# Crystals that contain strontium screened for mean nearest-neighbour distance

Among 14 crystals that contain strontium, I searched for one with a mean nearest-neighbour distance of 3.710 Å, within 0.060 Å. The calculations used AM05 in SIESTA, one candidate per run.

This table lists the known mean atomic mass of every candidate.

| candidate | mean atomic mass (u) |
|---|---|
| SrAu4TeC (R3m) | 145.02 |
| SrTiO3 (R3m) | 36.70 |
| SrZn2P2 (P-3m1) | 56.07 |
| SrCaPd4P4 (Cmmm) | 67.73 |
| Sr2ZrPbO6 (P4/mmm) | 56.97 |
| SrCaMg4Sb4 (C2/m) | 71.20 |
| SrCo2As2 (I4/mmm) | 71.07 |
| SrH2 (fluorite) | 29.88 |
| Cs5Sr2Sb3 (I4/mmm) | 120.51 |
| SrCu2Ge2 (I4/mmm) | 71.99 |
| SrSnO3 (cubic perovskite) | 50.87 |
| BaSrZr2O6 (Amm2) | 50.34 |
| SrLa (Cmmm) | 113.27 |
| BaSr2Hf3O9 (P-3m1) | 66.14 |

For crystals that contain strontium, earlier results link the two properties. Those with a higher mean atomic mass mostly have a larger mean nearest-neighbour distance. I picked candidates on that basis.

SrZn2P2 came first. Its mean nearest-neighbour distance is 2.563 Å. The result is below the target. I moved to a crystal with a higher mean atomic mass, SrLa with 113.27 u. It comes out at 3.742 Å. So this is the crystal that meets 3.710 Å.